**Setting the volume per atom of CaSiO3 (cubic perovskite) by varying the biaxial strain in the (001) plane**

The aim here is to find the biaxial strain in the (001) plane at which the volume per atom of CaSiO3 (cubic perovskite) comes to 8.948 Å³, within 0.010 Å³. Each step is an HSE06 calculation run in VASP. Since calculations could be done at -2.25, -1.5, -0.75 and 0 % only, the question must be answered among these values.

The search opens with a run at 0 %, which gives 9.099 Å³. With the value too high, the relevant fact is that stretching a crystal usually gives it more volume. Accordingly the next run uses -1.5 %, giving 8.950 Å³. Since this is within the tolerance of the target value, the search is complete after two runs.